Crystals of four elements with a chosen band gap

The aim is to find, among 11 crystals of four elements, a crystal whose band gap is 1.947 eV, to within 0.100 eV. Candidates are calculated one after the other using AM05 in Quantum ESPRESSO. Each crystal structure had first been relaxed with HSE06, and these calculations build on that.

The table below gives the known mean atomic mass for each candidate.

```
candidate,structure,mean atomic mass (u)
Ca2HfTiO6,P4/mmm,40.3
La2ScInO6,C2/m,53.4
MgVSbO6,Cm,32.6
LaYSi2O7,C2/m,36.0
Au2SiPbS4,I222,94.7
MgTaVO6,Cm,39.1
Sc2GeSnO7,Cm,35.7
Ba2HfTiO6,P4/mmm,59.7
SrAu2SiS4,I222,79.7
RuPb2BiO6,Fm-3m,82.0
ZnCdSn2O6,R3,51.1
```

Earlier results for crystals of four elements show that those with a higher mean atomic mass mostly have a smaller band gap, which helps guide the choice.

The first candidate is RuPb2BiO6, and its band gap comes out as 0.000 eV. The value falls short, so the search turns to La2ScInO6, whose mean atomic mass is lower at 53.4 u. Its result is 4.231 eV. To bring the value down, a crystal with a higher mean atomic mass is needed. SrAu2SiS4, with a mean atomic mass of 79.7 u, gives 1.216 eV. Since the result is below the target, a crystal with a lower mean atomic mass comes next. Ba2HfTiO6, at 59.7 u, gives 1.860 eV. That is close enough to 1.947 eV, which makes this the crystal the search was after.